What we want is the shear strain between [010] and [001] at which Sc2InN3 (C2/m) has a mean nearest-neighbour distance of 2.2296 Å, give or take 0.0009 Å. To find it, we run PBEsol calculations in VASP. Here the choice is fixed in advance: a run is possible at 0, +1.8, +3.6 and +5.4 % and at no other setting.

Our first run is at 0 %, and it returns 2.2348 Å.

Look at where we started: an end of the range, and the value was already too high. Only one direction is left, so we go to +1.8 %, which gives 2.2295 Å.

Here the result is inside the tolerance, and the search is done after two runs.